This entry records a search for the strain along [111] under uniaxial stress at which MgSe (rock salt) attains a density of 4.243 g/cm³ to within 0.005 g/cm³, using PBEsol in VASP 6.6.1. For this question the available runs cover -4.5, -3, -1.5 and 0 % only.

At −4.5 %, the starting point, the calculation yields 4.342 g/cm³. Given that stretching a crystal usually lowers its density, a result that is too high calls for a move toward −3 %. The run there gives 4.310 g/cm³. A straight line through the last two runs reaches the target at about +0.1 %. The nearest available setting is 0 %, which gives 4.243 g/cm³. This meets the target of 4.243 g/cm³ within the tolerance, and the search is complete.